# A search by density among crystals of space group Pmmm

We search 10 crystals of space group Pmmm for a density of 3.3 g/cm³, within 0.2 g/cm³. The calculations use PBE in the unnamed code. One candidate is done at a time.

For each candidate the mean atomic mass is available in advance:

| candidate | mean atomic mass (u) |
|---|---|
| CaS3 | 34.1 |
| Ge5Sn | 80.3 |
| AsTe2 | 110.0 |
| I | 126.9 |
| Mo3H | 72.2 |
| NaB4 | 13.2 |
| P | 31.0 |
| Y3F2 | 60.9 |
| BN | 12.4 |
| Ga3Sb | 82.7 |

In crystals of space group Pmmm, the density is mostly higher where the mean atomic mass is higher. Earlier results show this, and we use it to choose.

The search begins with AsTe2, whose density is 5.9 g/cm³. The last result is too high. So a crystal with a lower mean atomic mass is next: Mo3H, with 72.2 u. It gives 7.5 g/cm³. The result for Mo3H moved away from the target. This goes against the rule of thumb. So the mean atomic mass is not all that counts. The search goes on. Since the result is too high, the next candidate has a lower mean atomic mass. This is BN, with 12.4 u. Its result: 3.3 g/cm³. That is close enough to 3.3 g/cm³. This crystal is the answer.